The aim was to find the biaxial strain in its plane at which the electron affinity of ZrHf2S6 (single layer) reached 5.144 eV, within 0.005 eV. This was done with PBE calculations in Quantum ESPRESSO 7.5. Prior to these calculations, PBEsol had been used to relax the crystal structures. Runs could be performed only at -0.75, 0, +0.75 and +1.5 %.

A first run was made at 0 % and gave 5.178 eV. Too high a value had been obtained, and with only one run the direction was unclear. At +0.75 %, the second run gave 5.144 eV. Since this fell within the tolerance, the search stopped after two runs.